## Finding a crystal with a given formation energy among crystals of 5 elements

The aim was to find, among 11 crystals of 5 elements, one whose formation energy is -0.43 eV/atom to within 0.10 eV/atom, calculating candidates one after another with r2SCAN in VASP 6.6.1. The mean nearest-neighbour distance of every candidate is available from earlier calculations and is collected here.

| candidate | mean nearest-neighbour distance (Å) |
|---|---|
| BaSrZrHfO6 (F-43m) | 2.244 |
| ZrSi4Ge2SnO16 (Cm) | 1.831 |
| TaNbW2S5O3 (Cm) | 2.154 |
| Nb3Ru3Si2GeSn (Pm) | 2.474 |
| BaCaZrNbO6 (Amm2) | 2.156 |
| MnFe2CoNi6Pd6 (I4mm) | 2.534 |
| MgCd2HgTe2S2 (Cm) | 2.629 |
| NaIn2CuTe2Se2 (C2) | 2.583 |
| CsRbLiInCl6 (R3m) | 2.747 |
| Sn2Pb2TeSeS2 (Pm) | 2.842 |
| Ti4Pb2ClO9F (Cm) | 2.013 |

In earlier results for crystals of 5 elements, the formation energy was mostly higher where the mean nearest-neighbour distance was larger. The search uses this as a guide.

The search began with BaCaZrNbO6, with a result of -3.32 eV/atom.

Too low, so a larger mean nearest-neighbour distance was needed next. Sn2Pb2TeSeS2, with a mean nearest-neighbour distance of 2.842 Å, yields -0.49 eV/atom.

This is within the tolerance, so the crystal sought has been found after two runs.